# A crystal with a set minimum direct gap among crystals of three elements

Target: a minimum direct gap of 1.535 eV, within 0.100 eV. Candidates: 9 crystals of three elements. Method: PW91 in GPAW, one candidate per run. Structures come from a prior relaxation with PBEsol.

Each candidate's mean atomic mass is known in advance and listed below.

| candidate | mean atomic mass (u) |
|---|---|
| Na2CO3 (C2/m) | 17.66 |
| Li2PtF6 (P4_2/mnm) | 35.88 |
| BaZrS3 (P3m1) | 64.95 |
| HfSnO4 (Cm) | 60.20 |
| ZnCO3 (R-3c) | 25.08 |
| Sr3CdF8 (C2/m) | 43.94 |
| Sc4Te3Se3 (C2) | 79.95 |
| CsZnCl3 (R-3m) | 60.93 |
| Si7SnC8 (P3m1) | 25.71 |

Within crystals of three elements, earlier results indicate that the minimum direct gap is mostly smaller where the mean atomic mass is higher. This guides which candidate comes next.

First calculated is CsZnCl3: 3.226 eV.

The value exceeds the target, which points to a higher mean atomic mass. Sc4Te3Se3, with 79.95 u, gives 0.750 eV.

The value falls short of the target, which points to a lower mean atomic mass. BaZrS3, with 64.95 u, gives 1.514 eV.

The search ends here. This crystal meets the target of 1.535 eV.